This search looks for the biaxial strain in the (0001) plane at which the density of WMoN2 (P-3m1) comes to 13.217 g/cm³, within 0.040 g/cm³, using PBEsol in VASP. The available runs cover -2, -1, 0, +1 and +2 % and no other settings.

The first run, at 0 %, gives 12.922 g/cm³.

The value so far is too low. Since stretching a crystal usually lowers its density, the search moves to -1 %, which gives 13.100 g/cm³.

The last two runs, joined by a straight line, point to roughly -1.7 %. At -2 %, the nearest available setting, the result is 13.289 g/cm³.

Both neighbouring settings, -2 % and -1 %, miss the tolerance, although their results lie on either side of the target of 13.217 g/cm³. Of the two, -2 % is closer, with 13.289 g/cm³. A linear estimate puts the target at about -1.6 %.